To find which of 16 crystals that contain antimony reaches an effective hole mass of 1.171 mₑ within 0.080 mₑ, the candidates are calculated one by one with PBE in VASP.

From earlier calculations, the band gap is available for every candidate. These values appear in the table that follows.

```
candidate       structure  band gap (eV)
GeSnSb4S8              Cm          0.430
AlGa2SbP2           I-4m2          0.444
Al3Ga3Sb2As4           Cm          0.448
Na5AuSb2             R-3m          0.324
Na3SbS4           P-42_1c          1.923
Li16Sb2N8O            R-3          2.413
Co2SbAsS2            P2_1          0.480
Al5GaSb5P              Pm          0.442
Li5SbO              F-43m          0.708
Na3LiNb2Sb2O12         R3          2.475
Na2BiSbSeS3          Imm2          0.361
K4AgAuSb2            C2/m          1.082
K2AgSbS4             Fddd          1.510
Al2InSb3             P3m1          0.438
LaSc2SbO6             R32          1.179
ScGaSb2Te5Se           Pm          0.462
```

For crystals that contain antimony, earlier results indicate that a larger band gap usually comes with a larger effective hole mass. The search uses this as a guide.

First, Al5GaSb5P is calculated, giving an effective hole mass of 0.152 mₑ. The result is too low, so the next candidate should have a larger band gap: LaSc2SbO6, at 1.179 eV, which gives 2.034 mₑ. A straight line through the last two results puts the target at a band gap of about 0.841 eV. Of the candidates left, Li5SbO comes nearest at 0.708 eV, and it gives 0.247 mₑ. Linear estimation from the last two results gives a band gap of about 0.952 eV. Of the remaining crystals, K4AgAuSb2, at 1.082 eV, lies nearest, and it yields 1.214 mₑ. With this result inside the tolerance, the search among crystals ends after four runs.